Here 10 crystals of space group C2/m are searched for a bulk modulus of 278.62 GPa, within 9.00 GPa, with one candidate at a time calculated by PBEsol in the unnamed code.

For each candidate, earlier calculations give the volume per atom shown in the table.

| candidate | volume per atom (Å³) |
|---|---|
| HgSn5Se6 | 25.7 |
| SrTaNO2 | 13.0 |
| Ru3OsP8 | 14.4 |
| TiNb2N3 | 10.1 |
| GaIn2Cu3O6 | 12.7 |
| La2YCu3O6 | 16.8 |
| Zr3Ti4N7 | 10.4 |
| Si4Ge | 20.5 |
| Bi8TeSe3O8 | 18.6 |
| Ca5SeS4 | 22.9 |

Since earlier results for crystals of space group C2/m show a larger volume per atom mostly going with a lower bulk modulus, the candidates are chosen accordingly.

The search starts with Ru3OsP8, which gives 212.63 GPa.

Since the result is too low, the next candidate has a smaller volume per atom. This is Zr3Ti4N7, at 10.4 Å³, and it gives 273.78 GPa.

Since this is within the tolerance of the target value, this crystal is the one that was looked for, found after two runs.